Finding the biaxial strain in the (0001) plane that gives CoNi3Si4 (R3) a chosen in-plane stress

Using UPET 0.3.1 with PET-OMAD-S, we search for the biaxial strain in the (0001) plane at which CoNi3Si4 (R3) reaches an in-plane stress of -4.764 GPa, within 0.900 GPa. Calculations are available only at the following settings: -3, -1.5, +1.5 and +3 %.

At -3 %, the first calculation gives -9.977 GPa. The value so far is too low. Since more stretching needs more tensile stress, the next setting should lie on the side this indicates, so we try +1.5 %. It gives 4.166 GPa. Taking the last two runs and joining them with a straight line, we expect the target at roughly -1.3 %. The closest available setting, -1.5 %, gives -4.737 GPa. This lies close enough to the target, and we stop here.